Calculations with SevenNet-l3i5+D3(BJ) in SevenNet, performed for one candidate at a time, were used to find which of 14 crystals of four elements has a mean nearest-neighbour distance of 2.627 Å, within 0.030 Å.

Each candidate's mean atomic mass, known in advance, appears in the table below.

| candidate | mean atomic mass (u) |
|---|---|
| LaScAl2O6 (P-3m1) | 33 |
| Na2TaNbO6 (R3) | 42 |
| Zn3GaInO6 (R3m) | 43 |
| AlIn2Sb2As (P3m1) | 96 |
| Ba2SrTi3O9 (P4mm) | 43 |
| In6Te2Se3S (Cm) | 101 |
| ScZnTlO4 (R3m) | 54 |
| LaYTa2O8 (P2) | 60 |
| GaAgSeS (I2_12_12_1) | 72 |
| MgCd2HgTe4 (Cm) | 120 |
| Mg2SiGeO6 (Cc) | 25 |
| YSc4GaN6 (P4mm) | 35 |
| AlGa2InO6 (P-3m1) | 38 |
| Al2GaInO6 (R3) | 33 |

Earlier results for crystals of four elements show that those with a higher mean atomic mass mostly have a larger mean nearest-neighbour distance, and this trend guided the choice of candidates.

We began with Mg2SiGeO6, whose mean nearest-neighbour distance comes out as 1.749 Å. Being too low, the value calls for a higher mean atomic mass. For In6Te2Se3S, with 101 u, the result is 2.712 Å. From the last two results, a straight line meets the target at a mean atomic mass of roughly 94 u. Among those left, AlIn2Sb2As is nearest with 96 u, and its result is 2.648 Å. Since its value matches the target of 2.627 Å within the tolerance, this crystal is the one that was looked for.